To find out which biaxial strain in the (0001) plane gives Sc2GaN3 (P-3m1) a density of 5.327 g/cm³, within 0.009 g/cm³, we carry out a series of MACE-MPA-0 calculations in MACE. Calculations are available only at the following settings: -2.25, -1.5, -0.75 and 0 %.

The first run, at 0 %, gives 5.140 g/cm³. With the result too low, we can rely on a simple physical fact: stretching a crystal usually lowers its density. The setting that this suggests next is −0.75 %, and it gives 5.199 g/cm³.

A linear estimate from the last two points puts the target near −2.38 %, so we run at −2.25 %, the closest setting, and obtain 5.323 g/cm³. That is close enough to the target of 5.327 g/cm³, and the search stops.